Locating the share of Te replaced by S at which Bi2Te3 (single layer) reaches a set ionisation energy

For Bi2Te3 (single layer), we look for the share of Te replaced by S at which the ionisation energy equals 5.83 eV to within 0.05 eV. Each run uses HSE06 in VASP. Before these calculations, all structures were relaxed with a different method, PBE. We can run the calculation at 0, 50, 83.3 and 100 %, but not at any other setting.

The search begins at 83.3 %, which gives 6.74 eV.

This is too high, and one run does not show which way to go. A second run at 0 % gives 5.83 eV. That meets the target of 5.83 eV within the tolerance. The search ends after two runs.